The volume per atom of AlGa2SbAs2 (Cm) should reach 25.45 Å³, within 0.01 Å³. The strain along [001] under uniaxial stress needed for this is found from PBE calculations in VASP 6.6.1. Calculations are available only at the following settings: -2.25, -1.5, -0.75 and 0 %.

Starting at 0 %, the value comes out as 25.66 Å³. The result is too high, and because stretching a crystal usually gives it more volume, the next setting is -1.5 %. It yields 25.52 Å³. Drawing a straight line through the last two results puts the target near -2.25 %. At -2.25 %, the nearest setting, the value is 25.45 Å³. With this value inside the tolerance, the search is complete after three runs.

The runs described above are listed below in the order in which they were made.

```
strain (%)  volume per atom (Å³)
0                          25.66
-1.5                       25.52
-2.25                      25.45
```